# Mean nearest-neighbour distance of V2CO (R-3m) as a function of biaxial strain in the (0001) plane

The question is at which biaxial strain in the (0001) plane the mean nearest-neighbour distance of V2CO (R-3m) reaches 2.056 Å, within 0.001 Å. We answer it with PBEsol calculations in GPAW 26.7.0. Only the settings -1, 0, +1 and +2 % can be used here, so any value in between has to be judged from these runs.

We start at +1 %. This gives 2.047 Å. The current value is too low, and stretching a crystal usually moves its atoms apart. This points to +2 % as the next setting. The run gives 2.056 Å. This is acceptably close to the target of 2.056 Å, so the search is complete.